Adjusting the pressure to give Rb5PI2 (P4/mmm) a chosen lattice parameter a

Here I looked for the pressure that gives Rb5PI2 (P4/mmm) a lattice parameter a of 5.929 Å, allowing a deviation of 0.020 Å. All runs used PBE+D3(BJ) in GPAW 26.7.0. One thing to be aware of is that the setting cannot be varied freely. Runs are possible at 0, 0.5, 1 and 2 GPa and at no other values.

At 0 GPa, the starting point, the result is 6.082 Å. The current result is too high, and pressure usually shortens the lattice parameters. Putting those two together, the next setting to try was 1 GPa. It gave 5.812 Å. The last two points, joined by a straight line, hit the target at about 0.57 GPa. The nearest setting to that is 0.5 GPa, which comes out at 5.938 Å. This is close enough to the target of 5.929 Å, and the search ends after three runs.